Target: band gap = 4.74 eV ± 0.10 eV. Candidates: 15 crystals of space group Pm. Method: HSEsol in VASP 6.6.1, one candidate per run. Crystal structures were relaxed beforehand with PBE. Known mean atomic mass of the candidates:

| candidate | mean atomic mass (u) |
|---|---|
| GaIn3P4 | 67.3 |
| Ba2SrTi3O9 | 43.3 |
| MnZnCo2F8 | 32.5 |
| MgZn3O4 | 35.6 |
| YAlGa2N4 | 38.9 |
| TaVO5 | 44.6 |
| SiGe5N8 | 35.9 |
| Hf3Si3N8 | 52.3 |
| YGaH2O4 | 28.1 |
| ScAl2InN4 | 33.7 |
| CoGeSnO4 | 44.9 |
| Zn3Be2Te3SeS | 70.8 |
| TiSiC2 | 25.0 |
| TaNb2VO10 | 41.3 |
| Zr3Si3N8 | 33.6 |

For crystals of space group Pm, earlier results indicate that the band gap is mostly smaller where the mean atomic mass is higher. The search uses this as a guide. Run 1: Hf3Si3N8, 3.34 eV. Since the value lies below the target, Zr3Si3N8 is chosen for its lower mean atomic mass of 33.6 u. It yields 3.04 eV. The result for Zr3Si3N8 runs counter to the expected trend and moves away from the target, which shows that more than the mean atomic mass is involved. Further candidates are calculated. Since the value lies below the target, YGaH2O4 is chosen for its lower mean atomic mass of 28.1 u. It yields 4.74 eV. This crystal is the one sought, and the search ends after three runs.